What biaxial strain in the (001) plane gives CsF (rock salt) the minimum direct gap we are after

You wanted to know what biaxial strain in the (001) plane brings the minimum direct gap of CsF (rock salt) to 6.06 eV, give or take 0.01 eV. I ran r2SCAN calculations in Quantum ESPRESSO to find out. These calculations start from structures relaxed earlier with PBEsol. The calculations can only be run at 0, +1.5, +3 and +4.5 %.

At 0 %, the starting point, the result was 6.21 eV. The first run used a setting at one end of the range, and its result was too high. That leaves only the settings on one side, so I tried +3 % next, which gave 6.06 eV. That falls within the tolerance, so no further runs were needed.